A value of the pressure is looked for at which the lattice parameter a of HfCd4SnO8 (P2/m) lies within 0.0020 Å of 5.5371 Å. The calculations are done in VASP 6.6.1 with r2SCAN. For this question, the settings at which runs can be carried out are 0, 2.5, 5 and 7.5 GPa, and no others.

The search is started at 2.5 GPa, where 5.5540 Å is obtained.

The result obtained so far is too high. This can be corrected by using the fact that pressure usually shortens the lattice parameters. On that basis 5 GPa is chosen, giving 5.5379 Å.

The difference from the target, 5.5371 Å, is now within the tolerance, so the search can be ended.